Transverse strain of LaCuSO (P4/nmm) as a function of strain along [110] under uniaxial stress

At which strain along [110] under uniaxial stress does the transverse strain of LaCuSO (P4/nmm) reach 1.05 %, within 0.10 %? We answer this with WC calculations in SIESTA 5.4.2. Calculations are available only at -3, -1.5, +1.5 and +3 %.

Starting at +3 % gives -0.97 %. The current value is too low, and a crystal that is stretched in one direction usually shrinks across it. The search therefore moves to +1.5 %, with -0.50 %. From a straight line through the last two points, the target lies near -3.4 %. The run at -3 %, closest to it, yields 1.11 %. With this result within tolerance, the search for 1.05 % ends.